Step by step: choosing the biaxial strain in the (0001) plane for a wanted volume per atom in HfTi3CN3 (R3m)

For HfTi3CN3 (R3m), we looked for the biaxial strain in the (0001) plane at which the volume per atom was 9.669 Å³, give or take 0.020 Å³. We ran GFN1-xTB in tblite 0.8.0 at one setting after another. We could only run calculations at -1, 0, +1 and +2 %, so we limited the search to these settings.

As a starting point we chose 0 %. The result was 9.783 Å³.
We were too high at this stage. Since stretching a crystal usually gives it more volume, we moved to -1 %, on the side that should correct this. That run gave 9.660 Å³.
That was close enough, and the search ended here.
For reference, interpolation between the runs suggested that exactly 9.669 Å³ lay at about -0.93 %.